# MnS (rock salt): adjusting thickness of a film with (001) faces to obtain a required net spin moment per atom

The net spin moment per atom of MnS (rock salt) is to be brought to 2.296 μB, within 0.002 μB, by adjusting the thickness of a film with (001) faces. All runs use PBE in Quantum ESPRESSO 7.5. The admissible settings are limited to 5.1, 10.2, 15.3 and 20.4 Å.

The run at 10.2 Å returns 2.362 μB. The value exceeds the target, and one run alone does not indicate the direction of change. A second run at 15.3 Å yields 2.296 μB. The target is thereby reached within the tolerance, which ends the search after a total of two runs.